At which biaxial strain in the (100) plane does the in-plane stress of In2CuSn2 (C2/c) reach 1.039 GPa, within 0.100 GPa? This question is answered by calculations with PBEsol in VASP 6.6.1. Calculations can be carried out only at the following settings: -1, -0.5, +0.5 and +1 %.

The first run, at -0.5 %, gives -0.558 GPa.

The value obtained so far is too low. Since more stretching needs more tensile stress, the next run uses +0.5 %, which gives 0.526 GPa.

The last two runs suggest, by a linear estimate, a setting of about +0.97 %. The closest one available is +1 %, and it yields 0.972 GPa.

The result falls within the tolerance, and the search stops after three runs.